A bulk modulus of 182.8 GPa, within 6.0 GPa, is looked for among 10 crystals that contain gallium. Candidates are calculated singly with PET-OMat-S in UPET 0.3.1.

For reference, formation energy is listed below for all candidates, taken from calculations made earlier.

```
candidate,structure,formation energy (eV/atom)
Ga4SbP3,P-43m,-0.29
Al2Ga3Sb3AsP,Cm,-0.24
GaSb2AsP2,Cm,0.06
ErYGaCd,F-43m,-0.46
AlGaIn2As4,Pmm2,-0.30
Al2GaBN4,Aem2,-1.00
Al3Ga3Co2Pt2,Pm,-0.57
TiGaRu2,P4/mmm,-0.58
Ga2InBAs4,P3m1,-0.01
GaAlN2,Pmn2_1,-0.99
```

Earlier results for crystals that contain gallium show that those with a higher formation energy mostly have a lower bulk modulus. This was used to guide the choice of candidates.

The first candidate is Al2Ga3Sb3AsP, for which 53.6 GPa is obtained. With the result below the target, GaAlN2 is calculated next, as its formation energy of −0.99 eV/atom is lower. This yields 180.1 GPa. This crystal is therefore the one that was sought, and the search ends after two runs.